**Which of the films that contain molybdenum reaches a target surface energy**

Calculations with PET-MAD-S 1.6, run in UPET, are made one candidate at a time to find which of 17 films that contain molybdenum reaches a surface energy of 2.107 J/m², within 0.090 J/m². For each candidate, the mean nearest-neighbour distance is already available from earlier calculations.

\begin{tabular}{lrrr}
\hline
candidate & crystal structure & film & mean nearest-neighbour distance (Å) \\
\hline
TiRuMo2N2(100) & Imm2 & 6.3 Å & 2.0763 \\
TaWMo(010) & Cmmm & 6.8 Å & 2.7308 \\
HfMoSi(001) & Pnma & 12.2 Å & 2.5710 \\
WMoC(001) & P2\_1/c & 12.1 Å & 2.0767 \\
MoC(11-20) & WC type & 10.2 Å & 2.1260 \\
ZrHfMo2C4(010) & C2/m & 6.3 Å & 2.0627 \\
Mo2C(010) & Pbcn & 6.1 Å & 2.0565 \\
CaMoO4(001) & I4\_1/a & 5.7 Å & 1.8594 \\
NbMo(100) & Cmmm & 8.1 Å & 2.6910 \\
Nb2W2Mo(100) & C2/m & 6.6 Å & 2.6171 \\
W3MoSi8(010) & Cmmm & 3.9 Å & 2.5000 \\
In2MoO6(001) & P4\_2/mnm & 19.3 Å & 1.9603 \\
Nb3Mo4(100) & C2/m & 10.1 Å & 2.6698 \\
TiMoN2(10-10) & P-3m1 & 5.0 Å & 2.0428 \\
Al6CuIrMo(100) & I4mm & 6.0 Å & 2.4540 \\
TaMo(010) & Cmmm & 9.3 Å & 2.7171 \\
Ti3MoN2(100) & Imm2 & 4.2 Å & 2.0472 \\
\hline
\end{tabular}

For films that contain molybdenum, earlier results suggest that the mean nearest-neighbour distance and the surface energy tend to rise together. Candidates with a larger mean nearest-neighbour distance are therefore expected to have a higher surface energy.

The search begins with MoC(11-20). Its surface energy is 3.478 J/m². Since the value is too high, we turn to In2MoO6(001), with a smaller mean nearest-neighbour distance of 1.9603 Å. The result is 1.433 J/m². Next comes TiMoN2(10-10), whose mean nearest-neighbour distance of 2.0428 Å is closest to the linear estimate of 2.0149 Å. Its result is 1.949 J/m². A linear estimate from the last two results places the target near a mean nearest-neighbour distance of 2.0681 Å. The closest remaining candidate is ZrHfMo2C4(010) (2.0627 Å), which yields 2.884 J/m². To bring the value down, the search moves to a smaller mean nearest-neighbour distance. With 2.0472 Å, Ti3MoN2(100) is chosen, and it gives 2.076 J/m². That matches the target of 2.107 J/m², so this is the crystal that was sought.